## A crystal with a target ionisation energy from a set of films that contain scandium

We screen 11 films that contain scandium for an ionisation energy of 8.029 eV, within 0.200 eV, calculating one candidate after another with PBEsol in Quantum ESPRESSO.

From earlier calculations, the candidates have the following band gaps.

| candidate | crystal structure | film | band gap (eV) |
|---|---|---|---|
| ScTaO4(110) | I4_1md | 4.8 Å | 4.342 |
| YScInN3(110) | I4mm | 7.0 Å | 0.881 |
| ScAsO4(110) | I4_1/amd | 7.1 Å | 3.178 |
| Sc5Al3In2N10(11-20) | – | 8 Å, In at the surface | 0.263 |
| CaScTlN2(11-20) | R3m | 3.4 Å | 0.991 |
| NaScO2(11-20) | R-3m | 7.9 Å | 2.939 |
| Sc3C2F(11-20) | P-3m1 | 5.0 Å | 0.244 |
| Sc2AlIn2N5(100) | – | 9 Å, Al at the surface | 0.221 |
| ScAuO2(10-10) | P6_3/mmc | 8.4 Å | 1.905 |
| ScGaIn2N4(11-20) | – | 7 Å, Ga at the surface | 1.379 |
| Sc2BiBrO4(101) | P4/mmm | 10.8 Å | 2.668 |

In films that contain scandium, earlier results link a larger band gap mostly to a higher ionisation energy. This trend guides which candidate comes next. The search begins with Sc2AlIn2N5(100), at 4.633 eV. The result is too low. Next is ScAsO4(110), whose band gap is larger (3.178 eV), giving 7.821 eV. This is too low, so a crystal with a larger band gap is next: ScTaO4(110), at 4.342 eV. It gives 7.982 eV. This lies within tolerance, so this crystal is the one sought.